A scan over the strain along [100] under uniaxial stress to reach a wanted minimum optical phonon frequency for V2O5 (P2_1/m)

This search asks which strain along [100] under uniaxial stress gives V2O5 (P2_1/m) a minimum optical phonon frequency of 89.9 cm⁻¹, within 0.3 cm⁻¹. The calculations are done with HSE06+D3(BJ) in the unnamed code. Runs can be done at -1.2, 0, +1.2 and +2.4 %, but not at any setting in between or beyond.

A first calculation at −1.2 % yields 100.0 cm⁻¹. The value from the first run, taken at one end of the settings, is too high. Settings on one side are all that is left to try. Next comes +1.2 %, giving 90.1 cm⁻¹. That is close enough to the target of 89.9 cm⁻¹, so the search ends after two runs.